For ZnCdO2 (Cm), I look for the share of Zn replaced by Mg that brings the band gap to 1.228 eV, with a tolerance of 0.050 eV. Each run is an r2SCAN calculation in VASP. The settings at which I am able to carry out runs are 0, 25, 50, 75 and 100 %.

My first run is at 0 %. The result is 0.375 eV. Since I began at an extreme setting and the value was too low, every remaining candidate lies on one side of it. I therefore move to 50 % and obtain 0.963 eV. A straight line through the last two runs reaches the target at about 73 %. The nearest setting available is 75 %, which gives 1.202 eV. This result lies within the tolerance of the target value, so no further run is needed.